This search concerns InTe (rock salt). We want its volume per atom to come to 28.5 Å³, within 0.1 Å³, by choosing the biaxial strain in the (001) plane. Each setting is calculated with PBEsol in GPAW. Only a fixed set of settings is available. These are -3.6, -2.4, -1.2 and 0 %.

We start at 0 %. The result is 28.9 Å³. Our value is too high. It is known that stretching a crystal usually gives it more volume. This points to −2.4 % as the next setting. With −2.4 %, the value is 28.1 Å³. A straight line through the last two runs reaches the target at about −1.2 %. The nearest available setting is −1.2 %. It gives 28.5 Å³. The result agrees with 28.5 Å³ within the tolerance. The search ends after three runs.